The task is to find, among 12 crystals that contain tellurium, a crystal with a density of 5.5 g/cm³, give or take 0.1 g/cm³. We compute the candidates one by one with PBEsol in VASP. The table lists the known mean atomic mass of every candidate.

| candidate | structure | mean atomic mass (u) |
|---|---|---|
| MgCd3Te4 | Cc | 109 |
| BeCdTeSe | Pmm2 | 82 |
| Zn5TeSe4 | I-4m2 | 77 |
| InGeBiTe4 | I-4m2 | 130 |
| BaPdTe | I4_1md | 124 |
| Li3SbTe4 | Pm-3m | 82 |
| CaCu2GeTe4 | I-4 | 94 |
| V2TeO2 | I4_1md | 52 |
| Cu2SnTe3 | Imm2 | 105 |
| Mg2Cd2TeSeS2 | Pm | 68 |
| Ga2Ge2Te5 | P-3m1 | 103 |
| Cd4Hg4Te3Se4S | R3m | 124 |

Earlier results show a trend for crystals that contain tellurium. A higher mean atomic mass usually comes with a higher density. We choose candidates with this in mind.

We calculate Ga2Ge2Te5 first and get 6.5 g/cm³. Too high. Next is Zn5TeSe4, whose mean atomic mass is lower, at 77 u. The result is 5.5 g/cm³. This crystal fits, and the search is done after two runs.